The task is to find the isotropic strain at which Si (diamond) has a shortest interatomic distance of 2.329 Å, within 0.005 Å, using LDA in the unnamed code. Calculations are available only at the following settings: -3, -2.5, -2, -1.5, -0.5, 0, +0.5, +1.5, +2, +2.5 and +3 %.

At 0 %, the first run yields 2.339 Å. The result is too high, and because stretching the lattice lengthens the bonds, the next setting is -3 %. It yields 2.269 Å. The last two runs, joined by a straight line, meet the target at about -0.43 %. The run at -0.5 %, the nearest available, gives 2.327 Å. The result meets the target of 2.329 Å within the tolerance, so no further run is needed. The search took three runs.